The aim of this series is to determine at which pressure the minimum direct gap of KCl (rock salt) reaches 8.27 eV, within 0.02 eV. Calculations with G0W0@LDA in ABINIT are used to answer this. Structural relaxation had been carried out in advance with r2SCAN, and the resulting geometries were used as given. The runs are restricted to 0, 1, 2, 3 and 4 GPa, and no other settings are available.

The initial run was made at 0 GPa and produced 8.12 eV.

The starting setting was the most extreme one available. Its value fell short of the target. Settings on the far side do not exist, so the search moved the other way. With 1 GPa, the value is 8.26 eV.

The result is within the tolerance, so no further runs are required.